Take 10 crystals that contain arsenic. We look for an elastic constant C13 of 33 GPa, with a tolerance of 4 GPa. We calculate one crystal after another with PET-OMAD-S in UPET.

From earlier calculations, we already know the mean nearest-neighbour distance of each candidate. Here they are.

```
candidate	structure	mean nearest-neighbour distance (Å)
Al6GaBAs8	P-42m	2.348
NaMgAs	P4/nmm	2.777
ZnGeAs2	I-42d	2.441
YAsO4	I4_1/amd	1.817
AlAg2Ru2As	P4mm	2.490
HgPbAsBr	R3m	2.657
Al2SbAs	P-4m2	2.532
SrZn2As2	P-3m1	2.640
Ga3Sb2As	P3m1	2.548
Mo2AsN	P-6m2	2.285
```

Here is a rule of thumb for crystals that contain arsenic. When the mean nearest-neighbour distance is larger, the elastic constant C13 is mostly lower. Earlier results support this, and we use it to choose. The search begins with Mo2AsN. Its elastic constant C13 is 177 GPa. The result is too high, so the next mean nearest-neighbour distance should be larger. NaMgAs has 2.777 Å. It gives 18 GPa. The last two results define a straight line. That line reaches the target near a mean nearest-neighbour distance of 2.731 Å. So we take HgPbAsBr, at 2.657 Å, and get 4 GPa. The rule of thumb fails for HgPbAsBr. Its result is further from the target. The mean nearest-neighbour distance is only part of the picture. We fell short. So we pick AlAg2Ru2As, which has a smaller mean nearest-neighbour distance of 2.490 Å. The result is 107 GPa. A linear estimate from the last two points says the mean nearest-neighbour distance should be about 2.610 Å. The closest remaining candidate is SrZn2As2, with 2.640 Å. Its result is 33 GPa. This meets 33 GPa within the tolerance. So the search has found its crystal.